The question is at which strain along [1-100] under uniaxial stress the volume per atom of MoSe2 (P6_3/mmc) reaches 20.336 Å³, within 0.010 Å³. Calculations with SevenNet-l3i5+D3(BJ) in SevenNet 0.13.0 answer it. Runs are available only at 0, +1, +2 and +3 %.

The first run, at 0 %, gives 20.069 Å³.

So far the result is too low. Because stretching a crystal usually gives it more volume, the search moved to +2 %. That run gave 20.247 Å³.

A linear estimate from the last two runs puts the target near +3.0 %. The closest setting is +3 %, which gives 20.335 Å³.

The target of 20.336 Å³ is reached within the tolerance. The search ends here after three runs.